The search covers 9 films that contain titanium. The goal is a minimum direct gap of 2.202 eV, within 0.100 eV. One by one, candidates get a PBE calculation in CP2K.

Earlier calculations supply one number per candidate: its mean nearest-neighbour distance. The table gives these numbers.

| candidate | crystal structure | film | mean nearest-neighbour distance (Å) |
|---|---|---|---|
| Ti3Se2O4(001) | – | 7 Å, Se at the surface | 2.0463 |
| LaTi2TaO8(100) | I-4m2 | 10.6 Å | 1.8727 |
| CaTi2O5(010) | Pmmn | 11.8 Å | 1.8900 |
| TiSnS4(110) | Imma | 7.6 Å | 2.4115 |
| HfTiO4(010) | P2_1/m | 5.5 Å | 1.8658 |
| TiGeO4(010) | Cmmm | 6.4 Å | 1.8624 |
| TiWO4(001) | P2/c | 9.8 Å | 1.8986 |
| CaTiTeO2(11-20) | P3m1 | 3.7 Å | 2.0788 |
| ZrTiO4(010) | P2/c | 11.0 Å | 1.9218 |

For films that contain titanium, earlier results point one way. When the mean nearest-neighbour distance is larger, the minimum direct gap is mostly smaller. That helps decide which candidate to try.

The search begins with CaTi2O5(010). The calculation gives 3.176 eV.

Too high. Ti3Se2O4(001) has a larger mean nearest-neighbour distance, namely 2.0463 Å, so it comes next. It gives 0.574 eV.

Fitting a straight line to the last two results gives a mean nearest-neighbour distance of about 1.9485 Å. So ZrTiO4(010) is next, at 1.9218 Å. Its result is 2.730 eV.

The search ends here without a match. Going by the results so far and the rule behind the search, the wanted crystal should have a mean nearest-neighbour distance between 1.9218 Å and 2.0463 Å. None of the untried candidates falls in that range. The closest result came from ZrTiO4(010), at 2.730 eV.